For InBN2 (P-4m2), the goal is a volume per atom of 9.81 Å³, with a tolerance of 0.02 Å³. The setting to vary is the biaxial strain in the (001) plane, and each run is a PET-OMat-S calculation in UPET. The available runs cover -3, -2, -1 and 0 % and nothing in between.

We start at 0 % and obtain 10.20 Å³. The value so far is too high. Since stretching a crystal usually gives it more volume, the next setting to try is −1 %, which gives 10.07 Å³. A straight line through the last two runs reaches the target at about −3.0 %. The nearest available setting is −3 %, which gives 9.82 Å³. The value meets the target of 9.81 Å³ within the tolerance. The search is complete after three runs.